# Searching crystals of space group Pm that contain tin for a given density

Which of 13 crystals of space group Pm that contain tin has a density of 5.4 g/cm³, within 0.2 g/cm³? The density is calculated with MACE-MPA-0 in MACE 0.3.16, one candidate at a time.

Known mean atomic mass of the candidates:

| candidate | mean atomic mass (u) |
|---|---|
| ZrHfSnPb3O9 | 76.93 |
| Ge6SnC | 70.81 |
| Cu3Ag3Sn2 | 93.96 |
| Si2SnPbO8 | 42.51 |
| Mn3Ni3Sn2 | 72.29 |
| Si5SnN8 | 26.51 |
| NiAg11Sn3Sb | 107.70 |
| NiCu3Ag2Sn2 | 87.81 |
| Si5Ge5Sn2 | 61.75 |
| GeSn | 95.67 |
| BaCaSn2O6 | 51.08 |
| Ge6SnPb | 95.21 |
| Mg2SiSnN4 | 31.43 |

Earlier results for crystals of space group Pm that contain tin suggest that a higher mean atomic mass usually comes with a higher density. The search uses this.

Starting with NiAg11Sn3Sb gives 9.4 g/cm³.

Too high. Next comes Si5Ge5Sn2, with a lower mean atomic mass of 61.75 u. Result: 4.3 g/cm³.

The last two results, joined by a straight line, reach the target at a mean atomic mass of about 71.66 u. Of those left, Mn3Ni3Sn2 (72.29 u) is closest. It gives 8.4 g/cm³.

A linear estimate from the last two results gives a mean atomic mass of about 64.58 u. The closest remaining candidate is Ge6SnC, with 70.81 u. It gives 5.5 g/cm³.

With 5.5 g/cm³, Ge6SnC meets the target of 5.4 g/cm³.